For KTlO (C2/m), the lattice parameter a depends on share of K replaced by Cs. The aim is a value of 14.2930 Å, within 0.0300 Å. The calculations are done with r2SCAN in the unnamed plane-wave code. The settings at which a calculation may be performed are restricted to 0, 25, 50, 75 and 100 %.

The search begins at 75 %. There the value is 14.1985 Å. The value is below the target. The direction is not yet known. A second run at 50 % gives 13.9570 Å. That step was in the wrong direction. So 100 %, on the other side, is next. It gives 14.2818 Å. This result is within the tolerance. In total the search used three runs.